The aim was a density of states near the Fermi level of 0.424 states/eV per atom for TiCrCN (Cm), within 0.004 states/eV per atom, by adjusting the biaxial strain in the (001) plane. All runs were PBEsol calculations in VASP. The calculations can only be run at -2.4, -1.2, 0, +1.2 and +2.4 %.

To begin with I did a run at 0 % and got 0.403 states/eV per atom. Since the result is below the target and one run says nothing about the direction, I ran a second calculation at -2.4 %, which came to 0.453 states/eV per atom. Drawing a straight line through the last two results gives about -1.0 % for the target. The closest setting I could use was -1.2 %, and there the result was 0.427 states/eV per atom. That falls within the tolerance, so no further runs were needed.